Goal: the biaxial strain in the (0001) plane at which the band gap of Zn3CdSeS3 (R3m) reaches 1.34 eV, within 0.02 eV. Calculations with PBE+D3 in GPAW answer this. Before these calculations, all structures had been relaxed with PBEsol. Calculations can be run at 0, +1, +2 and +3 % and at no other settings.

The first result, at 0 %, is 1.55 eV.

Since the first run, at an extreme setting, came out too high, settings on only one side are left. Next: +2 %, giving 1.34 eV. The target, 1.34 eV, is met within tolerance. Search complete.